Using VASP with G0W0@PBEsol, we screen 11 crystals that contain indium one by one for a band gap of 3.12 eV within 0.09 eV. Structures were relaxed beforehand with PBEsol.

For guidance, the mean atomic mass of each candidate is listed:

<table>
<tr><th>candidate</th><th>structure</th><th>mean atomic mass (u)</th></tr>
<tr><td>Sc2AlInN4</td><td>I-4m2</td><td>35.97</td></tr>
<tr><td>YScIn2N4</td><td>P3m1</td><td>52.44</td></tr>
<tr><td>GaInAsP</td><td>I2_12_12_1</td><td>72.61</td></tr>
<tr><td>ScAlIn2N4</td><td>P2/m</td><td>44.70</td></tr>
<tr><td>GaInAg2O4</td><td>P2/m</td><td>58.03</td></tr>
<tr><td>ScInN2</td><td>P-3m1</td><td>46.95</td></tr>
<tr><td>Al2GaInN4</td><td>P-42m</td><td>36.82</td></tr>
<tr><td>ScInN2</td><td>Cm</td><td>46.95</td></tr>
<tr><td>Al3Ga2InN6</td><td>Cm</td><td>34.94</td></tr>
<tr><td>ScAlGaInO6</td><td>R3</td><td>35.25</td></tr>
<tr><td>ScAl2InN4</td><td>Pm</td><td>33.72</td></tr>
</table>

Guided by earlier results, in which crystals that contain indium with a higher mean atomic mass mostly show a smaller band gap, the search proceeds accordingly.

ScAlIn2N4 is tried first, with a band gap of 1.70 eV. Since the value lies below the target, we turn to Al3Ga2InN6, whose mean atomic mass is lower at 34.94 u. It gives 3.66 eV. Linear estimation suggests a mean atomic mass of about 37.63 u. Among those left, Al2GaInN4 (36.82 u) is closest, with a result of 3.09 eV. This is the crystal sought, found after three runs.